The aim is to find the biaxial strain in the (001) plane for which ZnSe (zinc blende) has a mean nearest-neighbour distance of 2.4597 Å, with a tolerance of 0.0020 Å. Each run is a calculation with Stillinger-Weber in LAMMPS. Results can be looked up for the settings -2, -1, 0, +1 and +2 %, but not for any intermediate setting.

The search begins with a run at 0 %. The result is 2.4548 Å. The value so far is too low. Since stretching a crystal usually moves its atoms apart, the next run moves to +1 %, which gives 2.4629 Å. The search ends without a match. Between 0 % and +1 % the result crosses 2.4597 Å, yet both miss the tolerance. +1 % comes closest, giving 2.4629 Å. By linear interpolation, the target would be reached near +0.6 %.